A target Drude plasma energy among crystals that contain tungsten

Let's find which of 14 crystals that contain tungsten reaches a Drude plasma energy of 2.0 eV, within 0.2 eV. The Drude plasma energy of each candidate comes from r2SCAN in the unnamed code, one at a time.

So before starting, here is the volume per atom of each candidate, as found in earlier calculations.

```
candidate	volume per atom (Å³)
Cu2W (P6/mmm)	12.85
VWCN (P3m1)	9.58
WN (Cm)	10.89
NbAlRhW (P4mm)	15.51
NbWMo2 (P2/m)	16.21
VWN (R3m)	11.25
WSiC (I4mm)	12.61
NbWMo2 (P4/mmm)	16.19
NbW3 (Cu3Au type)	16.79
HfVWC2 (R3m)	12.01
TiCuIrW (P4mm)	14.48
TaRhW2 (P4/mmm)	15.99
TiCuPtW (P4mm)	14.78
VWMoC (P3m1)	13.00
```

Among crystals that contain tungsten, a larger volume per atom has mostly gone with a higher Drude plasma energy in earlier results, so we can use the volume per atom as a guide. First we calculate NbWMo2 (P4/mmm). The result is 7.6 eV. We're over the target, so the next candidate should have a smaller volume per atom. VWCN has 9.58 Å³, and it comes out at 1.9 eV. That's close enough to 2.0 eV: VWCN comes out at 1.9 eV, and we needed two runs.